Here the task is to find, among 11 films that contain aluminium, a crystal with an electron affinity of 2.502 eV, within 0.070 eV. The electron affinity is calculated in VASP with PBEsol, candidate by candidate. Previous calculations provide the band gap for all candidates.

| candidate | crystal structure | film | band gap (eV) |
|---|---|---|---|
| AlAgO2(11-20) | R-3m | 8.6 Å | 1.48 |
| Al2In2AsN3(010) | Cm | 7.0 Å | 0.90 |
| ScZnAlO4(11-20) | R3m | 4.9 Å | 2.44 |
| AlGaPN(010) | Cm | 7.0 Å | 0.97 |
| AlInP2(010) | Pmc2_1 | 13.8 Å | 1.37 |
| AlGa4Sb2As3(11-20) | R3m | 8.3 Å | 0.75 |
| Al2GaB3N6(10-10) | P31m | 12.8 Å | 2.43 |
| Al2PN(11-20) | R3m | 3.4 Å | 2.66 |
| TaAlO4(001) | C2/m | 6.1 Å | 4.34 |
| Al4Sb2AsP(010) | Cm | 6.2 Å | 0.00 |
| Sc4AlN5(110) | I4/mmm | 8.8 Å | 0.31 |

Earlier results for films that contain aluminium show that those with a larger band gap mostly have a smaller electron affinity. This relation guides the choice among the candidates. The search starts with Al2In2AsN3(010), which gives 4.331 eV. To bring the value down, a crystal with a larger band gap is needed. TaAlO4(001), with 4.34 eV, gives 2.542 eV. With this result the search is complete after two runs, and this crystal is the one sought.